Which of 14 crystals of space group I4_1/amd comes to a density of 6.7 g/cm³, within 0.2 g/cm³, was determined through successive PBE calculations in VASP 6.6.1, one candidate per run. For all candidates, the mean atomic mass is known beforehand, as shown below.

| candidate | mean atomic mass (u) |
|---|---|
| SrGa2 | 75.7 |
| Cu2SiO4 | 31.3 |
| PdF2 | 48.1 |
| YPO4 | 30.6 |
| GeO2 | 34.9 |
| HfTa | 179.7 |
| LaAsO4 | 46.3 |
| AlAg | 67.4 |
| TlReS4 | 86.5 |
| BaLi4N2 | 27.6 |
| ScCd2 | 89.9 |
| CsReS4 | 74.6 |
| NaBiO2 | 66.0 |
| ZrO2 | 41.1 |

Earlier results for crystals of space group I4_1/amd show that those with a higher mean atomic mass mostly have a higher density, and this trend guided the choice.

A calculation for ZrO2, the first candidate, yields 4.7 g/cm³. Too low a value calls for a higher mean atomic mass, so AlAg, with 67.4 u, follows and gives 6.6 g/cm³. Its result meets the target of 6.7 g/cm³ within the tolerance, which identifies it as the crystal sought.